Calculations with PBE in Quantum ESPRESSO 7.5 determine the pressure at which the lattice parameter b of Hf2TiMoSi4 (Pmmm) comes to 4.4477 Å, within 0.0080 Å. Runs are available only at 0, 3, 6 and 9 GPa.

The run at 0 GPa comes first and gives 4.5952 Å. It is known that pressure usually shortens the lattice parameters. The value so far being too high, 3 GPa was chosen next and gave 4.5367 Å. Still short of the target after a step in the right direction, the search moves on to 6 GPa: 4.4870 Å. A linear estimate from the last two results puts the target near 8.4 GPa. The closest setting is 9 GPa, which gives 4.4441 Å. The target of 4.4477 Å is met within the tolerance, and the search is complete.